I looked for the biaxial strain in the (10-10) plane that brings the mean nearest-neighbour distance of In4AsP3 (R-3m) to 2.7149 Å, within 0.0010 Å, using PBEsol in VASP 6.6.1. Keep in mind that runs are only possible at -2.4, -1.6, -0.8 and 0 %, so the answer has to be one of those settings.

The first setting tried is 0 %, which gives 2.7317 Å.
As the value is too high and stretching a crystal usually moves its atoms apart, the search shifts to -1.6 %. That run gave 2.7143 Å.
This one is inside the tolerance, which ends the search.